Task: find the number of layers at which the band gap of MoSeS (Cm) reaches 1.59 eV, within 0.04 eV. Each trial is a vdW-DF calculation in SIESTA 5.4.2. Structures were not relaxed with the method used here but earlier, with PBE+D3(BJ). You may choose from 1, 2, 3 and 5 layers, and no other settings are possible.

We start at 5 layers and obtain 0.81 eV.

Since the starting setting was an extreme one and its result came out too low, the search can only move in one direction. Trying 3 layers gives 0.93 eV.

Continuing in the same direction, a run at 2 layers yields 1.09 eV.

Since the last step did not go far enough, we continue to 1 layer and get 1.60 eV.

Since this is within the tolerance, no further runs are needed. In total the search took four runs.